**Search over biaxial strain in the (111) plane for the target density of ZnSe (zinc blende)**

Runs with PET-OMat-S in UPET determine at which biaxial strain in the (111) plane the density of ZnSe (zinc blende) equals 4.93 g/cm³, within 0.01 g/cm³. The search is limited to the settings -1, 0, +1 and +2 %.

Starting at +1 %, the calculation gives 5.00 g/cm³. The value so far is too high. Since stretching a crystal usually lowers its density, the search moves to +2 %, which gives 4.93 g/cm³. This lies within the tolerance of the target, so the search ends here.